# Worked example: choosing from crystals of three elements by mean nearest-neighbour distance

We are given 15 crystals of three elements and wish to find one whose mean nearest-neighbour distance lies within 0.050 Å of 1.220 Å. The mean nearest-neighbour distance is computed for a single candidate at a time, with r2SCAN+D3(BJ) in the unnamed plane-wave code. The known mean atomic masses of the candidates are these.

| candidate | mean atomic mass (u) |
|---|---|
| Y5In3O12 (P1) | 49 |
| MgAsSe3 (R-3) | 67 |
| TaCu3Se4 (P-43m) | 86 |
| Ba2SrO3 (Cmcm) | 68 |
| HfSnS4 (P-3m1) | 71 |
| Ga2PN (P-6m2) | 46 |
| LiTi2Ag (P4mm) | 53 |
| Al2InN3 (Cmc2_1) | 35 |
| Ti2CuRu (P4mm) | 65 |
| H5C9Cl (P-1) | 10 |
| MgAl2O4 (spinel) | 20 |
| Sn2Se3S (P3m1) | 84 |
| TiSeS (P3m1) | 53 |
| SiCN2 (Pmn2_1) | 17 |
| CdTiO3 (R3c) | 42 |

In earlier results for crystals of three elements, those with a higher mean atomic mass have mostly had a larger mean nearest-neighbour distance, so we choose candidates with this in mind. Take Y5In3O12 first. Its calculated mean nearest-neighbour distance is 2.175 Å. Since the value is too high, we choose H5C9Cl, with a lower mean atomic mass of 10 u, and obtain 1.209 Å. So this is the crystal we were seeking, and no further candidates need be examined.